The task is to find the share of Pb replaced by Ba at which Pb2SO5 (C2/m) has a lattice parameter a of 14.5766 Å, to within 0.0300 Å. Each run uses PBE in Quantum ESPRESSO. Runs can only be done at 0, 50, 75 and 100 %. Nothing in between is available.

At 75 %, the first calculation yields 14.4731 Å.

The value is below the target. To find the direction, a second run is made at 100 %, giving 14.5610 Å. That is close enough to the target of 14.5766 Å, so the search stops here after two runs.